**Picking one of the crystals that contain tantalum by its mean nearest-neighbour distance**

Take 10 crystals that contain tantalum. We look for a mean nearest-neighbour distance of 2.673 Å, with a tolerance of 0.030 Å. We calculate one crystal after another with r2SCAN in VASP.

The mean atomic mass is available for all candidates. Here are the values:

| candidate | structure | mean atomic mass (u) |
|---|---|---|
| TaNb3Si8 | C222 | 57.0 |
| Ta2RuOs | Imm2 | 163.3 |
| TaVCN | P31m | 64.5 |
| TaNb5N6 | P-62m | 60.8 |
| ScTaO4 | Cmmm | 48.3 |
| TaMo | I4_1/amd | 138.4 |
| Ta3Re7 | P3m1 | 184.6 |
| Ta3Cu4 | I4/mmm | 113.9 |
| Li2Ta4O11 | R-3c | 53.7 |
| Ta2C | CdI2 type | 124.6 |

Among crystals that contain tantalum, earlier results link the two properties. A higher mean atomic mass mostly comes with a larger mean nearest-neighbour distance. That guides the next choice.

1. First up is Ta3Re7, which gives 2.716 Å.
2. Too high. We move to Ta2RuOs, whose mean atomic mass is lower at 163.3 u. That gives 2.693 Å.

This meets 2.673 Å within the tolerance. So the search has found its crystal.